This search addresses the thickness of a film with (100) faces at which SnO2 (P4_2/mnm) attains a band gap of 1.565 eV (tolerance 0.020 eV), using VASP at the PBEsol level. Calculations were restricted to 4.8, 7.2, 9.5 and 11.9 Å.

At 11.9 Å, a value of 1.438 eV is obtained. The value from the first run at an extreme setting was found to be too low, which left settings on one side only. 7.2 Å was taken next and gave 1.608 eV. The results at 7.2 Å and 11.9 Å lie on either side of the target, so 9.5 Å is chosen next. It yields 1.560 eV. The tolerance is therefore satisfied, and the search was completed after three runs.

The calculations described above are collected below, ordered as they were performed.

| thickness (Å) | band gap (eV) |
|---|---|
| 11.9 | 1.438 |
| 7.2 | 1.608 |
| 9.5 | 1.560 |